### The lattice parameter c of TaNbP2 (Cm) as the pressure is varied

In this exercise we ask at which pressure the lattice parameter c of TaNbP2 (Cm) reaches 6.64 Å, within 0.01 Å. We answer the question with PBE calculations in GPAW 26.7.0. Keep in mind that runs are available only at 0, 3, 6 and 12 GPa, so the answer has to be one of these values.

The first calculation, at 0 GPa, yields 6.69 Å.

Our current result is too high, and we know that pressure usually shortens the lattice parameters. This tells us which side of the range to search, and the next run, with 6 GPa, gives 6.64 Å. That is close enough to the target of 6.64 Å, and the search stops after two runs.